**Finding the strain along [0001] under uniaxial stress at which Zn3CdTe4 (P3m1) reaches a target band gap**

Using VASP with PBE+D4, we search for the strain along [0001] under uniaxial stress that gives Zn3CdTe4 (P3m1) a band gap of 0.853 eV, accepting any result within 0.005 eV of this value. Only the settings 0, +0.5, +1 and +1.5 % are admissible in the runs, which means that the search proceeds over these values alone.

At +1.5 %, the starting point of the search, the result is 0.820 eV.

The extreme setting used in the first run produced a value that was too low, which leaves only one side of the range open. The run with +1 % follows and gives 0.853 eV.

That is close enough to the target, so the search stops at this point, having taken two runs.